# Finding the biaxial strain in the (100) plane that gives CuAgO (Cmcm) a target volume per atom

We look for the biaxial strain in the (100) plane at which CuAgO (Cmcm) has a volume per atom of 12.90 Å³, within 0.04 Å³, and run PBEsol calculations in VASP to find it. The data set contains runs at -3, -1.5, 0, +1.5 and +3 % only.

The search begins at 0 %, which gives 13.24 Å³.

The current value is too high, and stretching a crystal usually gives it more volume. The search therefore continues with −1.5 %, where it finds 13.04 Å³.

A straight line through the last two runs reaches the target at about −2.5 %. The nearest available setting is −3 %, which gives 12.88 Å³.

That matches the target of 12.90 Å³ within the tolerance, and the search ends after three runs.

The following table records all runs from this section in the order they ran.

| strain (%) | volume per atom (Å³) |
|---|---|
| 0 | 13.24 |
| −1.5 | 13.04 |
| −3 | 12.88 |